Search among crystals of 5 elements for a given formation energy

Out of 9 crystals of 5 elements, I want one whose formation energy comes to −0.380 eV/atom within 0.080 eV/atom. The calculations use PBEsol in VASP, and I do them for one candidate at a time.

The candidates and their volumes per atom, taken from earlier calculations, are listed below.

```
candidate      structure  volume per atom (Å³)
Al2GaIn3As4P2         Pm                 24.50
Cs2SnPbBrCl5      P4/mmm                 35.37
ZrSiGeSnO8           P-1                 10.41
Al3Ga2InAsP5          Cm                 21.50
Sc2Al2GaInN6        P4mm                 10.34
TaFeSnPbO6         F-43m                 12.59
Li2ZnGeSe2S2        Fmm2                 20.98
SrCaZrSnO6         F-43m                 13.57
AlGaIn2Sb2As2         Pm                 28.58
```

For crystals of 5 elements, earlier results link a larger volume per atom to a higher formation energy in most cases. That guided which candidate I took. For Sc2Al2GaInN6, the first candidate, I get −1.041 eV/atom. Below the target, so next comes TaFeSnPbO6, whose volume per atom is larger at 12.59 Å³. It gives −1.761 eV/atom. With TaFeSnPbO6 the result moved away from the target. So volume per atom alone does not settle it, and I continue. Since the result is below the target, I picked a crystal with a larger volume per atom: Al2GaIn3As4P2, at 24.50 Å³. It gives −0.291 eV/atom. Linear estimate from the last two results: a volume per atom of about 23.78 Å³. Nearest remaining candidate: Al3Ga2InAsP5, with 21.50 Å³. Result: −0.414 eV/atom. The result meets the target value −0.380 eV/atom, so this is the crystal I was looking for.